Screening crystals of space group I4_1/a for a target elastic constant C33

The question is which of 10 crystals of space group I4_1/a has an elastic constant C33 of 117 GPa, within 8 GPa. I calculate the elastic constant C33 with PET-MAD-S 1.6 in UPET, one candidate at a time. The table below lists the mean nearest-neighbour distance of each candidate from earlier calculations.

<table>
<tr><th>candidate</th><th>mean nearest-neighbour distance (Å)</th></tr>
<tr><td>Cu2PdO4</td><td>1.875</td></tr>
<tr><td>BaWS4</td><td>2.366</td></tr>
<tr><td>MgMoO4</td><td>1.846</td></tr>
<tr><td>HfGeO4</td><td>1.831</td></tr>
<tr><td>Cu2PtO4</td><td>1.877</td></tr>
<tr><td>Li4PH</td><td>2.006</td></tr>
<tr><td>GeSnO4</td><td>1.827</td></tr>
<tr><td>CaWS4</td><td>2.325</td></tr>
<tr><td>Li4NF</td><td>1.926</td></tr>
<tr><td>Li4AsH</td><td>1.995</td></tr>
</table>

I let earlier results for crystals of space group I4_1/a guide the choice. In those, the elastic constant C33 is mostly lower where the mean nearest-neighbour distance is larger.

First comes BaWS4. Its elastic constant C33 is 46 GPa.

The value is too low. Next is CaWS4, with a smaller mean nearest-neighbour distance of 2.325 Å, and it gives 56 GPa.

Since the result lies below the target, I pick Li4PH, whose mean nearest-neighbour distance is smaller at 2.006 Å. It gives 79 GPa.

The result falls short, so a crystal with a smaller mean nearest-neighbour distance comes next. For Li4NF (1.926 Å) I get 124 GPa.

This meets the target 117 GPa within the tolerance, and the search ends with this crystal.